Which of 14 crystals of two elements has a density of states near the Fermi level of 0.296 states/eV per atom, within 0.030 states/eV per atom? We calculate the density of states near the Fermi level one candidate at a time with PBE+SOC in the unnamed code. We start from the mean nearest-neighbour distance of each candidate, which earlier calculations provide. These values appear in the table below.

| candidate | structure | mean nearest-neighbour distance (Å) |
|---|---|---|
| LiAu | CsCl type | 2.6915 |
| HfN | rock salt | 2.2730 |
| ScN | rock salt | 2.2557 |
| HfH2 | I4/mmm | 2.0494 |
| YbTe | rock salt | 3.1324 |
| SiGe | I-4m2 | 2.5876 |
| TiC | rock salt | 2.1663 |
| AgAu3 | Cu3Au type | 2.9264 |
| TaW | Cmmm | 2.7928 |
| WN | wurtzite | 2.0034 |
| GaGe | I-4m2 | 2.6928 |
| TaRe | Cmmm | 2.7494 |
| BaCu | CsCl type | 3.4202 |
| NbN | rock salt | 2.2108 |

Earlier results for crystals of two elements suggest a rule of thumb. If the mean nearest-neighbour distance is larger, the density of states near the Fermi level is mostly higher as well, and this steers the search.

1. For TaW, the first candidate, we get 0.783 states/eV per atom.
2. Too high, so we pick TiC, with a smaller mean nearest-neighbour distance of 2.1663 Å, and get 0.147 states/eV per atom.
3. From the last two points, a straight line gave about 2.3131 Å for the mean nearest-neighbour distance at the target. HfN, with 2.2730 Å, was nearest among those left and gave 0.309 states/eV per atom.

So this crystal is the one we look for, found after three runs.